Finding a wanted electron affinity among films with (11-20) faces

We search 10 films with (11-20) faces for an electron affinity of 4.94 eV, within 0.06 eV. Each candidate is calculated in turn with PBE+D3 in CP2K. Before these calculations, all structures had been relaxed with PBE.

The table below lists the band gap of each candidate from earlier calculations.

```
candidate,crystal structure,film,band gap (eV)
Ga4SbAsP2(11-20),R3m,10.2 Å,0.7
MgZn3O4(11-20),P3m1,4.9 Å,1.9
LaLuO3(11-20),P3m1,7.5 Å,2.8
InCuO2(11-20),R-3m,5.0 Å,0.2
In2PN(11-20),P3m1,7.8 Å,0.7
NaLiAl2S4(11-20),P3m1,9.6 Å,2.2
Zn6Cd2SeS7(11-20),–,"8 Å, Se at the surface",2.2
Li3P(11-20),P6_3/mmc,10.6 Å,1.0
InN(11-20),wurtzite,9.0 Å,0.4
Al5As4P(11-20),R3m,8.0 Å,1.2
```

For films with (11-20) faces, a larger band gap mostly goes with a smaller electron affinity. The choice of candidate follows this.

We start with MgZn3O4(11-20), which gives 4.05 eV. To bring the value up, a crystal with a smaller band gap is chosen. This is Al5As4P(11-20) (1.2 eV), which gives 4.11 eV. The result falls short of the target. We move to InN(11-20), with a smaller band gap of 0.4 eV, and get 4.97 eV. This meets the target of 4.94 eV. The search ends here.